## Targeting a given elastic constant C44 within crystals that contain yttrium

Among 11 crystals that contain yttrium, a crystal with an elastic constant C44 of 24.40 GPa, within 3.00 GPa, was sought. The elastic constant C44 was calculated for one candidate at a time with rev-vdW-DF2 in CP2K. Earlier calculations give the following values of the mean nearest-neighbour distance for the candidates.

\begin{tabular}{lr}
\hline
candidate & mean nearest-neighbour distance (Å) \\
\hline
YP (rock salt) & 2.8276 \\
YB2 (P6/mmm) & 2.1694 \\
YAl2InN4 (P-42m) & 2.0095 \\
YCd3 (Fm-3m) & 3.0974 \\
YAs (rock salt) & 2.9062 \\
YSb (rock salt) & 3.0994 \\
YGaN2 (R-3m) & 2.2761 \\
YAlN2 (R-3m) & 2.2184 \\
CaYAsS (P4/mmm) & 2.8752 \\
Li3Y (Fm-3m) & 3.1232 \\
YZn (CsCl type) & 3.0824 \\
\hline
\end{tabular}

Within crystals that contain yttrium, earlier results link a larger mean nearest-neighbour distance to a lower elastic constant C44 in most cases. The candidates were chosen on this basis.

1. The calculation for CaYAsS, taken first, yields 40.00 GPa.
2. This is above the target, so a crystal with a larger mean nearest-neighbour distance was chosen next: YZn, whose mean nearest-neighbour distance is 3.0824 Å. It gives 43.65 GPa.
3. Against the rule of thumb, YZn lies further from the target. Other factors than the mean nearest-neighbour distance evidently matter. The search continues. Since the value exceeds the target, Li3Y was taken next because of its larger mean nearest-neighbour distance of 3.1232 Å. The result is 4.82 GPa.
4. To raise the result, a candidate with a smaller mean nearest-neighbour distance was selected: YCd3, with 3.0974 Å. It gives 35.57 GPa.
5. To lower the result, a candidate with a larger mean nearest-neighbour distance was selected: YSb, with 3.0994 Å. It gives 25.30 GPa.

This crystal meets the criterion, and the search stops here.